# Finding the pressure that gives AlB3N4 (Imm2) the wanted lattice parameter b

At which pressure does the lattice parameter b of AlB3N4 (Imm2) reach 12.6978 Å, within 0.0300 Å? I answer this question with PBE+D3(BJ) calculations in VASP. I can only run the calculation at the following settings: 0, 0.5, 1, 1.5 and 2 GPa.

I start with a run at 1 GPa and obtain 12.8671 Å. My result is too high at this point. Since pressure usually shortens the lattice parameters, the next setting should be 1.5 GPa. It gives 12.7156 Å. That meets the tolerance, and the search is complete.